How the pressure controls the lattice parameter c of Cu2IrReN6 (R-3)

The task is to find the pressure that brings the lattice parameter c of Cu2IrReN6 (R-3) to 13.189 Å, within 0.020 Å. Each run is a calculation with LDA in SIESTA. The choice of setting is limited. A run can be made at 0, 4, 8, 12 and 16 GPa only.

We begin at 0 GPa. The result is 13.450 Å.

The current value is too high. We recall that pressure usually shortens the lattice parameters. This points to 8 GPa as the next setting, and the calculation gives 13.269 Å.

A straight line through the two latest results suggests about 11.5 GPa. Since 12 GPa is the nearest setting, we run there. It gives 13.181 Å.

This lies within the tolerance of the target, so the search ends.